Which of the crystals of space group P6_3mc has the wanted mean nearest-neighbour distance

Our search covers 11 crystals of space group P6_3mc. The target is a mean nearest-neighbour distance of 2.430 Å with a tolerance of 0.030 Å. Each step is one calculation with LDA in CP2K.

The table below gives the mean atomic mass of each candidate, which is known in advance.

| candidate | mean atomic mass (u) |
|---|---|
| ZnSe | 72.18 |
| ZrS2 | 51.78 |
| ZnIn2S4 | 60.47 |
| GeSn2C | 80.52 |
| HgS | 116.33 |
| Ge3Sn | 84.15 |
| HgZnTe2 | 130.29 |
| YAlCO | 35.97 |
| CsSnAs | 108.85 |
| KSnBi | 122.26 |
| SnC | 65.36 |

Among crystals of space group P6_3mc, a higher mean atomic mass has mostly gone with a larger mean nearest-neighbour distance in earlier results. This helps us decide which candidate to try.

We start the search with HgZnTe2 and obtain 2.659 Å. We are above the target, so the next crystal should have a lower mean atomic mass. CsSnAs fits, with 108.85 u, and gives 2.958 Å. The result for CsSnAs moved away from the target, against the rule of thumb. So the mean atomic mass is not all that matters. The search goes on. We are above the target, so the next crystal should have a lower mean atomic mass. ZnIn2S4 fits, with 60.47 u, and gives 2.418 Å. That value is near enough to the target, and we stop here with this crystal.